This problem asks for the pressure that brings the band gap of BN (P6_3/mmc) to 3.481 eV, within 0.020 eV. Each run is a rev-vdW-DF2 calculation in VASP. Only the settings 0, 1, 2 and 3 GPa are available for the runs.

The first run, at 1 GPa, gives 3.355 eV.
This is below the target. To learn which way to go, a second run is made at 3 GPa, which gives 3.150 eV.
Taking the last two runs and assuming a straight line, the target is expected near -0.2 GPa. The nearest possible setting is 0 GPa, and it gives 3.484 eV.
The result at 0 GPa, 3.484 eV, lies within the tolerance. The search therefore ends after three runs.